**Finding the thickness of a film with (11-20) faces that gives BeSe (wurtzite) a wanted ionisation energy**

We want the ionisation energy of BeSe (wurtzite) to be 6.25 eV, within 0.03 eV, and vary the thickness of a film with (11-20) faces to get there. The calculations use LDA in VASP 6.6.1. These values rest on structures relaxed earlier with PBE. Possible runs are restricted to the settings 3.7, 7.3, 11 and 14.6 Å.

At 3.7 Å the result is 6.68 eV.

First run: extreme setting, value too high. Only the settings on one side remain, so 11 Å comes next. Result: 6.24 eV. This is within the tolerance, so the search stops here.